For MgS (zinc blende), which strain along [111] under uniaxial stress gives a volume per atom of 22.31 Å³, within 0.01 Å³? We answer this with calculations in SevenNet, using SevenNet-0+D3(BJ). The choice of settings is limited to -0.75, 0, +0.75 and +1.5 %, and no further values can be calculated.

At +1.5 %, the starting point, the result is 22.39 Å³.

So far the result is too high. Given that stretching a crystal usually gives it more volume, the setting on the side indicated is +0.75 %, and it yields 22.31 Å³. Since this is close enough to 22.31 Å³, the search ends at this point.